## Maximum zone-centre phonon frequency without LO shift among crystals of space group P4/mmm

Among 13 crystals of space group P4/mmm, find one with a maximum zone-centre phonon frequency without LO shift of 632.5 cm⁻¹ to within 30.0 cm⁻¹. Each candidate needs its own PBE calculation in VASP 6.6.1. We start from the mean atomic mass, which is known for all candidates:

```
candidate  mean atomic mass (u)
Na2TaBiO6                 53.19
IrW                      188.03
LiPSe2                    48.96
YSc2AlN4                  32.73
SiH2Se                    27.27
ZrPdSi2                   63.45
CsKF2                     52.50
Ca6SbPCl6                 43.28
LiMg6GaO8                 21.91
ZnSnTe2                  109.82
SrCaZr2O6                 40.61
Ba3MgP2O                  73.46
PdPt                     150.75
```

Among crystals of space group P4/mmm, a higher mean atomic mass mostly goes with a lower maximum zone-centre phonon frequency without LO shift. We use this to choose the next candidate.

First up is LiPSe2, with a result of 348.2 cm⁻¹. Too low. The next candidate should have a lower mean atomic mass. We take LiMg6GaO8 (21.91 u), which gives 639.7 cm⁻¹. The search ends here. This crystal is the one.